This search runs through 10 crystals that contain hafnium one at a time, calculating the band gap with AM05 in Quantum ESPRESSO, until one gives 1.948 eV within 0.100 eV. The geometries had been relaxed with PBEsol before the present calculations.

For each candidate, the mean atomic mass is known in advance. The table lists it.

```
candidate	structure	mean atomic mass (u)
Hf3Ge3N8	Pm	61.8
HfSnO4	P-4m2	60.2
Hf5AlSiC3	R3m	98.4
HfSi2N4	Cc	41.5
HfPbO3	Amm2	86.7
ZrHfTiSiSe8	I-4	81.5
Hf3Co3SiGe2	P-62m	98.4
Zr2HfTiO8	C222	44.7
ZrHfS4	R-3m	66.3
Hf2TiN3	C2/m	74.5
```

The search is guided by earlier results for crystals that contain hafnium, in which a higher mean atomic mass mostly came with a smaller band gap.

First, Zr2HfTiO8 is calculated. Result: 3.065 eV. Since the value is above the target, the search moves to a higher mean atomic mass. Hf3Ge3N8, at 61.8 u, yields 1.622 eV. Fitting a straight line to the last two points places the target near a mean atomic mass of 57.9 u. HfSnO4, with 60.2 u, is nearest among those left and yields 1.864 eV. With this result inside the tolerance, the crystal is identified and the search is complete after three runs.